Among 16 crystals of three elements, we look for one whose minimum direct gap equals 0.900 eV, within 0.100 eV, calculating one candidate after another with PBE+D3 in CP2K. The crystal structures come from a prior relaxation with PBEsol. The table below lists the known mean atomic mass for every candidate.

| candidate | structure | mean atomic mass (u) |
|---|---|---|
| ZnCdTe2 | P-4m2 | 108 |
| Na4TeO5 | P-1 | 30 |
| Ga8As7P | P3m1 | 70 |
| RbK2Cl3 | I4/mmm | 45 |
| AlGa4As5 | Imm2 | 68 |
| KLiS2 | P3m1 | 28 |
| KCu3S2 | C2/m | 49 |
| AlGaSe3 | Cm | 67 |
| Ge2SiN4 | Cc | 33 |
| Mg2ZnO3 | Immm | 27 |
| AlGaO3 | Cm | 29 |
| CdSO4 | Pmn2_1 | 35 |
| AlGa2N3 | P3m1 | 35 |
| Al2AsP | R3m | 40 |
| Cd2SnO4 | Pbam | 58 |
| CsBrF6 | R-3 | 41 |

The choice follows a trend in earlier results for crystals of three elements: where the mean atomic mass is higher, the minimum direct gap is mostly smaller.

1. First, we calculate AlGa4As5 and obtain 0.626 eV.
2. The result lies below the target. We move to a lower mean atomic mass and take AlGaSe3 (67 u), which yields 0.922 eV.

That identifies the crystal in question, which ends the search after two runs.